The task here is to find, among 10 crystals that contain oxygen, a crystal whose band gap is 3.83 eV within 0.30 eV. Each candidate is calculated in turn with HSE06 in VASP. Before these calculations, the structures were relaxed with a different method, r2SCAN.

For every candidate we already know the mean atomic mass, as given in the following table.

```
candidate         mean atomic mass (u)
SrCu2O3 (Cmmm)                      44
Sr3P2O8 (R-3m)                      35
NaBO2 (I-42d)                       16
Ba2GeO4 (I4/mmm)                    59
KLaZrSnO6 (I-4)                     48
Si3GeO8 (P3)                        24
CdSnO3 (Pnma)                       56
Si2GeSnO8 (Pm)                      31
Sr2SO (Pmma)                        56
SrPb3O4 (Pm-3m)                     97
```

We know from earlier results that, within crystals that contain oxygen, a higher mean atomic mass usually comes with a smaller band gap, and we let this guide the choice. The search opens with KLaZrSnO6, which gives 5.59 eV. The result lies above the target, and we therefore turn to a crystal with a higher mean atomic mass: Ba2GeO4, whose mean atomic mass is 59 u. It gives 4.15 eV. Too high. Following the rule of thumb, we move to a higher mean atomic mass and calculate SrPb3O4 (97 u), which gives 0.00 eV. Here the search stops with no hit. The rule behind the search, applied to the results gathered so far, calls for a mean atomic mass between 59 u and 97 u. No candidate left untried lies between these bounds. The best result obtained is still that of Ba2GeO4, which gave 4.15 eV.